Among 13 crystals of four elements, we look for one whose minimum direct gap is 2.119 eV, give or take 0.200 eV, using HSE06@PBE in GPAW to calculate one candidate after another. Before these calculations, the crystal structures were relaxed with PBE. The mean atomic mass of every candidate is already known and listed below.

| candidate | structure | mean atomic mass (u) |
|---|---|---|
| BiSbAs2O10 | P-1 | 45.8 |
| NaCa2Ta3O10 | P4/mmm | 50.4 |
| LaYTa2O8 | C2 | 59.8 |
| AlGa3As2P2 | Pm | 56.0 |
| Cs6IBrO2 | P4/mmm | 103.6 |
| YMgGaO4 | I4mm | 35.3 |
| Cs2SnI4Br2 | I4/mmm | 116.9 |
| LaLu2YO6 | P4/mmm | 67.4 |
| Be3HgSeS3 | P3m1 | 50.3 |
| HfSiGe2O8 | C2 | 40.0 |
| Zn3PbTe2Se2 | Pm | 102.1 |
| LiAgGeO3 | Pmm2 | 39.2 |
| SiGe2PbS5 | Cm | 60.1 |

Earlier results for crystals of four elements show that those with a higher mean atomic mass mostly have a smaller minimum direct gap. This guides the choice of the next candidate.

The search starts with NaCa2Ta3O10, whose minimum direct gap turns out to be 4.461 eV.

Since the result is too high, the search turns to Zn3PbTe2Se2, whose mean atomic mass is higher at 102.1 u. Its result is 1.677 eV.

That is too low, so the next candidate should have a lower mean atomic mass: LaLu2YO6, at 67.4 u. It gives 3.997 eV.

The search ends without a match. Going by the results so far and the rule that steered the search, the crystal sought should have a mean atomic mass between 67.4 u and 102.1 u, yet none of the untried candidates falls in that range. The closest result came from Zn3PbTe2Se2, at 1.677 eV.